## The effective hole mass of crystals of four elements and the choice of a crystal

Calculations with r2SCAN in VASP 6.6.1, one candidate at a time, are to find which of 9 crystals of four elements has an effective hole mass of 0.786 mₑ within 0.080 mₑ. The calculations start from structures relaxed earlier with PBEsol. Earlier calculations give the band gap of each candidate, as listed in the table below.

| candidate | band gap (eV) |
|---|---|
| Y2ScInN4 (P2/m) | 1.20 |
| Sr3ZrTi2O9 (P-3m1) | 2.68 |
| BaCdPF (P4/nmm) | 1.44 |
| Ta2NbVO10 (Pm) | 1.80 |
| AlGaIn4N6 (Cm) | 0.76 |
| GaBSO2 (Ima2) | 2.11 |
| ScAl2In2N5 (R3m) | 1.58 |
| Zn3AlGaO6 (R3m) | 1.86 |
| SrHf2PbO6 (Amm2) | 3.94 |

The choice is guided by earlier results for crystals of four elements, in which the effective hole mass is mostly larger where the band gap is larger.

Starting with Ta2NbVO10, the result is 2.437 mₑ. Since the result is too high, AlGaIn4N6 is taken next, with its smaller band gap of 0.76 eV. It gives 0.264 mₑ. A linear estimate from the last two results places the target near a band gap of 1.01 eV. The closest remaining candidate is Y2ScInN4 (1.20 eV), which gives 0.455 mₑ. Since the result is too low, ScAl2In2N5 is taken next, with its larger band gap of 1.58 eV. It gives 0.620 mₑ. The search ends here. Its guiding rule and the values found so far require a band gap between 1.58 eV and 1.80 eV, a range that none of the untried candidates occupies. The closest value, 0.620 mₑ, was found for ScAl2In2N5.